Search over share of Co replaced by Ru for a chosen density of Co3Ni2Si10 (Immm)

At which share of Co replaced by Ru does the density of Co3Ni2Si10 (Immm) come to 5.221 g/cm³, within 0.020 g/cm³? This was answered with PBE calculations in VASP. Runs were possible only at 0, 33.3, 66.7 and 100 %.

A first calculation at 33.3 % returned 5.079 g/cm³.

One run below the target left the direction open, so the next was made at 0 %. It gave 4.919 g/cm³.

From a straight line through the last two points, the target lay at about 63 %. A run at the nearest available setting, 66.7 %, returned 5.234 g/cm³.

The tolerance was met at this point, and the search for 5.221 g/cm³ was complete.